How the shear strain between [001] and [010] can be chosen to give W3Mo (P2/m) a required mean nearest-neighbour distance

In this example we ask at which shear strain between [001] and [010] the mean nearest-neighbour distance of W3Mo (P2/m) reaches 2.694 Å, within 0.002 Å. We answer the question with calculations using PBEsol in VASP. Only the settings 0, +1.5, +3 and +4.5 % are available for the calculations.

To begin with, we try 0 %, and the result is 2.724 Å. Since the first run sat at the edge of the available settings and its value was too high, the remaining settings all lie on one side. Of these, +3 % is tried next and gives 2.695 Å. This is within the tolerance of the target, so the search ends here after two runs.